For Ba2ZrTiO6 (P4/mmm), the strain along [001] under uniaxial stress is changed until the volume per atom is 13.90 Å³, within 0.01 Å³. All runs are done with rigid-ion Morse in LAMMPS 22 Jul 2025. Only the values 0, +0.8, +1.6 and +2.4 % can be sampled in the calculations.

The first run, at +2.4 %, gives 14.01 Å³.

The value is too high at this point. We moved to +0.8 %, since stretching a crystal usually gives it more volume. The new value is 13.90 Å³.

This meets the target of 13.90 Å³ within the tolerance. The search ends.